# Finding a maximum atomic spin moment match among crystals of four elements

This search looks for a crystal among 12 crystals of four elements whose maximum atomic spin moment comes to 0.583 μB, to within 0.050 μB. Each is calculated in turn with PBEsol in GPAW 26.7.0. Structures were relaxed beforehand with PBE+D3(BJ). For each candidate, density of states near the Fermi level is already known from earlier calculations:

```
candidate  structure  DOS within 0.2 eV of the Fermi level (states/eV per atom)
VSnSe2S2        P3m1                                                       0.38
ZrVSe2S2       P-3m1                                                       0.42
Zr2VSe4S2       C2/m                                                       0.55
VWSe2S2        P-6m2                                                       0.46
TiVSe2S2        P2/m                                                       0.61
ReWTe2Se2      P-6m2                                                       0.47
ReMoSe2S2      P-6m2                                                       0.52
VMoSe3S         P3m1                                                       0.39
ReWSe2S2       P-6m2                                                       0.48
VMoSe2S2        P3m1                                                       0.44
LiVBrN         P-6m2                                                       0.46
Sc2CuSeS3      P-6m2                                                       0.43
```

The choice follows a trend seen before in crystals of four elements. A higher density of states near the Fermi level there mostly means a smaller maximum atomic spin moment.

The first crystal calculated is TiVSe2S2, with a maximum atomic spin moment of 0.000 μB. This lies below the target. A crystal with a lower density of states near the Fermi level is tried next: ReMoSe2S2, at 0.52 states/eV per atom. The result is 0.000 μB. The result is below target, so VMoSe2S2, with a lower density of states near the Fermi level of 0.44 states/eV per atom, is next. It gives 0.395 μB. From a linear estimate, the target lies at a density of states near the Fermi level of about 0.40 states/eV per atom. VMoSe3S has 0.39 states/eV per atom and yields 0.585 μB. The result is close enough to 0.583 μB, so this crystal is the one. Search finished.